At which biaxial strain in the (001) plane does the minimum direct gap of HfSn3O8 (P2/m) come to 0.90 eV, within 0.02 eV? Calculations with PBE in CP2K answer this. Keep in mind that calculations are possible at -1.2, 0, +1.2 and +2.4 % only.

A first calculation at 0 % yields 1.08 eV. Next, to find out which way to move from a value that is too high, we run at +1.2 %: 0.99 eV.

From a linear estimate based on the last two runs, the target lies near +2.4 %. The closest setting we can use is +2.4 %, giving 0.89 eV. That is close enough to 0.90 eV to lie within the tolerance, so the search stops after three runs.